Which pressure gives Ta2CrN3 (P-62m) a mean nearest-neighbour distance of 1.968 Å, within 0.001 Å? Runs with PBEsol in VASP settle it. The search is limited to 0, 3, 6, 9 and 12 GPa, as runs at other settings are not possible.

A run at 0 GPa yields 1.980 Å. The value so far is too high. Since pressure usually brings the atoms closer together, the next setting is 6 GPa. It gives 1.968 Å. 6 GPa gives 1.968 Å. That meets the target, after two runs.